## Search among crystals that contain copper for a target effective electron mass

Which of 15 crystals that contain copper has an effective electron mass of 0.104 mₑ, within 0.020 mₑ? Candidates are calculated one by one, using HSE06 in VASP.

For each candidate, the band gap from previous calculations is tabulated below.

\begin{tabular}{lrr}
\hline
candidate & structure & band gap (eV) \\
\hline
Cd2CuAg3I8 & C2 & 2.8 \\
AlCuTe2 & I-42d & 2.2 \\
Sr2Cu2SeSF2 & P4mm & 2.6 \\
CdCu2I4 & I-42m & 2.7 \\
YCuS2 & R-3m & 3.1 \\
Cu2HgSnSe2S2 & Fmm2 & 0.6 \\
Zn2GaCuS4 & I-42m & 2.6 \\
CuAg3Sb4S8 & Pm & 1.8 \\
Cu2HgSnSe4 & I-4 & 0.4 \\
CdCuAgI4 & I-4 & 2.7 \\
TaCuAg2Te4 & P-42m & 1.9 \\
InCd2CuS4 & I-42m & 1.5 \\
CdCuAgSiSe4 & I-4 & 1.4 \\
CuBSe2 & I-42d & 2.4 \\
Cu2HgSnSeS3 & Cm & 0.8 \\
\hline
\end{tabular}

In crystals that contain copper, earlier calculations show the effective electron mass tending to be larger when the band gap is larger. Candidates are chosen with this in mind.

We began with Cd2CuAg3I8, which gives 0.277 mₑ.

Since the value is too high, the search moves to a smaller band gap and takes AlCuTe2 (2.2 eV), which yields 0.142 mₑ.

The last two results, joined by a straight line, point to a band gap of about 2.0 eV. TaCuAg2Te4, with 1.9 eV, is the closest remaining candidate and gives 1.016 mₑ.

TaCuAg2Te4 departs from the rule of thumb, its result lying further from the target, so the band gap alone is an imperfect guide. Being too high, this points towards a smaller band gap. The candidate Cu2HgSnSe4, with a band gap of 0.4 eV, gives 0.051 mₑ.

The straight line through the two latest results meets the target at a band gap of about 0.5 eV. Among the remaining crystals Cu2HgSnSe2S2, with 0.6 eV, is closest, and its result is 0.091 mₑ.

This is the crystal sought, and the search ends after five runs.